The question is at which biaxial strain in the (0001) plane the volume per atom of W3MoS8 (P-6m2) reaches 17.142 Å³, within 0.030 Å³. I approached it with GFN1-xTB calculations in tblite. It should be said that the calculations are restricted to -2.25, -1.5, -0.75 and 0 %.

At -1.5 %, the calculation gives 16.712 Å³. Because stretching a crystal usually gives it more volume, and the current value is too low, the appropriate next step is 0 %. The run there gives 17.139 Å³. This lies within the tolerance, so the search ends here.